## Finding the share of Cu replaced by Al at which Cu (fcc) reaches a wanted Debye temperature

We look for the share of Cu replaced by Al at which Cu (fcc) has a Debye temperature of 347.14 K (to within 7.00 K), using PET-OMAD-S in UPET 0.3.1. Runs can be performed at 0, 25, 75 and 100 %, but not at any intermediate setting.

Our first run is at 25 % and gives 380.38 K. That is above the target. A second run, at 100 %, gives 482.35 K and shows the direction. Drawing a straight line through the latest two points puts the target near 1 %. At 0 %, the closest setting, the result is 350.79 K. The result falls within the tolerance, and no further runs are needed.